The task is to find, among 10 crystals of space group R3m that contain sulfur, one whose minimum optical phonon frequency is 43 cm⁻¹, within 1 cm⁻¹. I calculate candidates one by one with r2SCAN in VASP.

The table below lists the volume per atom of each candidate from earlier calculations.

| candidate | volume per atom (Å³) |
|---|---|
| GeSnTeS | 26.96 |
| GeSnSeS | 24.70 |
| Hg2TeS | 30.75 |
| PtGeTeS | 20.14 |
| CdSnSeS | 23.88 |
| CdHgS2 | 25.80 |
| InCdSbS | 30.49 |
| Cd2TeS | 30.19 |
| AlAgSeS | 23.43 |
| MnCdS2 | 23.80 |

The choice follows a trend from earlier results for crystals of space group R3m that contain sulfur: a larger volume per atom mostly comes with a lower minimum optical phonon frequency.

Hg2TeS goes first, at 16 cm⁻¹. The value is too low. Next is CdHgS2, with a smaller volume per atom of 25.80 Å³, and it gives 28 cm⁻¹. The result falls short, so a crystal with a smaller volume per atom comes next. For AlAgSeS (23.43 Å³) I get 44 cm⁻¹. This meets the target 43 cm⁻¹ within the tolerance, and the search ends with this crystal.